Among 13 crystals that contain zirconium, one with a Debye temperature of 494.00 K, within 20.00 K, was sought. Each candidate was calculated in turn with PBE in GPAW 26.7.0. The volume per atom of each candidate was known from earlier calculations and is listed below.

\begin{tabular}{lr}
\hline
candidate & volume per atom (Å³) \\
\hline
Ba2ZrSnO6 (P4/mmm) & 14.808 \\
ZrGeO4 (Pmn2\_1) & 11.370 \\
ZrAlB4 (Pmmm) & 9.425 \\
ZrCrN2 (P4/mmm) & 10.824 \\
ZrVC2 (P4/mmm) & 11.122 \\
ZrHfN2 (P4/mmm) & 11.902 \\
ZrNbC2 (P4/mmm) & 12.032 \\
ZrBe5 (P6/mmm) & 10.434 \\
ZrTaC2 (P4/mmm) & 11.998 \\
Zr3TiNi4Sn4 (P-43m) & 18.885 \\
ZrZnF6 (Fm-3m) & 16.800 \\
ZrC (rock salt) & 12.996 \\
ZrTa2B6 (R-3m) & 9.518 \\
\hline
\end{tabular}

In earlier results for crystals that contain zirconium, those with a larger volume per atom mostly had a lower Debye temperature, and this trend guided the search.

The search started from ZrVC2, which gave 777.07 K. The value exceeded the target, so the search moved to a larger volume per atom, taking ZrZnF6 (16.800 Å³). It gave 390.33 K. From the last two results, a straight line pointed to a volume per atom of about 15.278 Å³. The remaining crystal closest to this was Ba2ZrSnO6, with 14.808 Å³. Its result was 502.80 K. The search ended here, since this crystal was the one being looked for.